Candidates for a given maximum zone-centre phonon frequency without LO shift among crystals that contain barium

The question addressed is which of 10 crystals that contain barium has a maximum zone-centre phonon frequency without LO shift of 677 cm⁻¹, within 20 cm⁻¹. The maximum zone-centre phonon frequency without LO shift is calculated one candidate at a time with PBEsol in the unnamed plane-wave code. The following table lists the mean nearest-neighbour distance of the candidates, taken from earlier calculations.

```
candidate           mean nearest-neighbour distance (Å)
BaSi2 (CdI2 type)                                  2.70
BaNi3O4 (Cmmm)                                     1.97
Ba2YTaO6 (C2/m)                                    2.16
BaCaNb2O6 (P4/mmm)                                 2.17
Ba2TiMoO6 (Fm-3m)                                  2.16
BaSrSbCl (P4/mmm)                                  3.27
Ba2VInO6 (P4/mmm)                                  2.12
BaPdS3 (P6_3/mmc)                                  2.56
BaPb3O4 (I4mm)                                     2.34
BaSrTiNbO6 (F-43m)                                 2.15
```

For crystals that contain barium, it is known from earlier results that a larger mean nearest-neighbour distance mostly goes with a lower maximum zone-centre phonon frequency without LO shift. Candidates are chosen with this in mind.

A first calculation was made for BaSi2, giving 418 cm⁻¹.

The value is too low. The search moves to a smaller mean nearest-neighbour distance. For Ba2YTaO6, with 2.16 Å, the result is 802 cm⁻¹.

From a straight line through the last two points, the target is expected at a mean nearest-neighbour distance of about 2.34 Å. The run was made for BaPb3O4, whose mean nearest-neighbour distance of 2.34 Å is closest, giving 449 cm⁻¹.

A linear estimate from the last two results places the target near a mean nearest-neighbour distance of 2.22 Å. The closest remaining candidate is BaCaNb2O6, at 2.17 Å, for which 689 cm⁻¹ was obtained.

The target of 677 cm⁻¹ is met by this crystal, so the search is ended here.